The question is at which share of Ta replaced by Nb the density of TaS2 (P6_3/mmc) reaches 5.2 g/cm³, within 0.1 g/cm³, and r2SCAN+D3(BJ) calculations in VASP are used to find it. Runs are only possible at 0, 25, 50, 75 and 100 %, so the answer has to come from one of those settings.

The first run, at 50 %, gives 5.8 g/cm³. The result lies above the target, and a second run at 25 % is needed to see which way the value moves. It comes out at 6.4 g/cm³.

From a straight line through the last two runs, the target should be met at around 75 %. The closest setting is 75 %, and it gives 5.2 g/cm³. This is close enough to the target of 5.2 g/cm³, and the search ends after three runs.

To keep track of everything, I have put all the runs in one table, in the order they were done.

```
share replaced (%)  density (g/cm³)
50                              5.8
25                              6.4
75                              5.2
```